**Density across crystals of space group P3m1 and choice of a crystal with the wanted value**

Here the question is which of 10 crystals of space group P3m1 reaches a density of 5.2 g/cm³ within 0.3 g/cm³, answered by calculating one candidate at a time with r2SCAN in the unnamed plane-wave code. The table that follows gives the mean atomic mass of each candidate, known in advance.

| candidate | mean atomic mass (u) |
|---|---|
| ZrHfNbN3 | 67 |
| In3AsP2 | 80 |
| HfNbWC3 | 82 |
| ZrWN | 96 |
| Hg2TeSe | 152 |
| Ga3InP4 | 56 |
| ZrSiSnC | 63 |
| Si4Ge3C | 43 |
| Zn3CdTe3Se | 96 |
| HfSiC2 | 58 |

Since, for crystals of space group P3m1, a higher mean atomic mass has mostly been found together with a higher density, this trend served as a guide for the choice. To begin, ZrHfNbN3 is taken, giving a density of 9.8 g/cm³. As the value is above the target, Si4Ge3C is chosen next for its lower mean atomic mass of 43 u, and it gives 3.9 g/cm³. From a straight line through the two most recent results, the target corresponds to a mean atomic mass of roughly 48 u. The nearest remaining candidate, Ga3InP4 (56 u), gives 4.3 g/cm³. Since the value falls short, a candidate with a higher mean atomic mass comes next. That is ZrSiSnC (63 u), which gives 5.4 g/cm³. This crystal is therefore the one sought, and the search ends here.